### A worked search: matching a target formation energy among crystals of space group I-4m2

Our question: among 11 crystals of space group I-4m2, which one has a formation energy of -1.9208 eV/atom, to within 0.1000 eV/atom? Each candidate is calculated separately with LDA in the unnamed code. Earlier calculations give the mean nearest-neighbour distance for every candidate, as shown in the following table.

```
candidate   mean nearest-neighbour distance (Å)
YNbSiGeO8                                 1.752
ZrHfO4                                    2.044
VO                                        1.922
GeSn3C2                                   2.240
SrVNiAs2                                  2.536
ScNbSiGeO8                                1.736
Sc2SeS2                                   2.476
SrTaNiAs2                                 2.624
SrNiWAs2                                  2.582
YNbSiGeSe8                                2.382
NbAlSiGeO8                                1.721
```

Among crystals of space group I-4m2, earlier results show that the formation energy is mostly higher when the mean nearest-neighbour distance is larger. This guides our choice of candidate.

Our first calculation is for SrVNiAs2, with a result of -0.7439 eV/atom. To bring the value down toward the target, we try GeSn3C2, with a smaller mean nearest-neighbour distance of 2.240 Å. The result is 0.5984 eV/atom. Against our expectation, GeSn3C2 gives a result further from the target. Clearly more than the mean nearest-neighbour distance matters here, and we carry on. We are above the target, so we go to NbAlSiGeO8, whose mean nearest-neighbour distance of 1.721 Å is smaller. This gives -2.7187 eV/atom. From a linear estimate through the last two points, the target lay near a mean nearest-neighbour distance of 1.846 Å. The nearest candidate left was VO, with 1.922 Å. Its result was -1.8981 eV/atom. We are now close enough to the target of -1.9208 eV/atom, and this crystal is the one we wanted.